Among 10 crystals of space group P6/mmm that contain boron, I look for a volume per atom of 9.45 Å³ within 0.20 Å³. Each candidate is calculated in turn with PBEsol in VASP. I use the known mean atomic mass of the candidates, given below, to guide the search.

```
candidate  mean atomic mass (u)
CeIr3B2                     123
LuIr3B2                     129
Mg2AlB6                      16
Hf3TaB8                      67
Hf3NbB8                      60
ZrAg3B2                      73
LiPt3B                      121
NdIr3B2                     124
YRu3B2                       69
NaPt3B                      124
```

Earlier results for crystals of space group P6/mmm that contain boron show that those with a higher mean atomic mass mostly have a larger volume per atom. I use this trend to guide the choice of the next candidate.

1. ZrAg3B2 is calculated first and gives 14.09 Å³.
2. Too high. A crystal with a lower mean atomic mass comes next, namely Mg2AlB6 at 16 u, which gives 9.08 Å³.
3. Too low. A crystal with a higher mean atomic mass comes next, namely Hf3NbB8 at 60 u, which gives 9.56 Å³.

This crystal is the one sought, as its value is close enough to 9.45 Å³ to meet the tolerance.